To find a crystal among 11 crystals that contain gold with a minimum direct gap of 0.412 eV (within 0.060 eV), I calculated candidates one at a time using r2SCAN in VASP 6.6.1. For the structures themselves, a prior relaxation with PBE was used.

For all candidates, the mean atomic mass is known beforehand:

```
candidate     structure  mean atomic mass (u)
ScAuGe     half-Heusler                104.85
AuSbS2             C2/c                 95.71
CuAuO              Cmme                 92.17
LiAuO2             C2/c                 58.98
GaAuO3             C2/c                 62.94
InAuO3             C2/c                 71.96
AuSbO2             P4mm                 87.68
Au2PbS3              Cc                116.22
Na5Au3O4         I4/mmm                 64.15
Au2AsPO8             C2                 52.32
Li7AuO4            R-3m                 25.80
```

The choice is guided by a trend seen in earlier results for crystals that contain gold: a higher mean atomic mass mostly goes with a smaller minimum direct gap.

For Li7AuO4, the first candidate, the calculation gives 3.163 eV.

Too high. Moving to a higher mean atomic mass, the next candidate is ScAuGe at 104.85 u, giving 0.792 eV.

To bring the value down, Au2PbS3 is next, as its mean atomic mass is higher (116.22 u). The result is 0.449 eV.

It falls within the tolerance, so the crystal has been found.